Using the unnamed code with r2SCAN+SOC, we look for the pressure at which the density of LaHO (Fddd) comes to 5.24 g/cm³, to within 0.03 g/cm³. Sampling is restricted to 0, 3, 6, 9 and 12 GPa, with nothing in between.

A first calculation at 0 GPa returns 4.94 g/cm³. So far the result is too low. Because pressure raises the density, the search turns to 3 GPa. The run there gives 5.10 g/cm³. A straight line through the last two runs reaches the target at about 5.6 GPa. The nearest available setting, 6 GPa, gives 5.25 g/cm³. The target of 5.24 g/cm³ is met within the tolerance, and the search is complete after three runs.

All runs described above are listed below in the order in which they were made.

| pressure (GPa) | density (g/cm³) |
|---|---|
| 0 | 4.94 |
| 3 | 5.10 |
| 6 | 5.25 |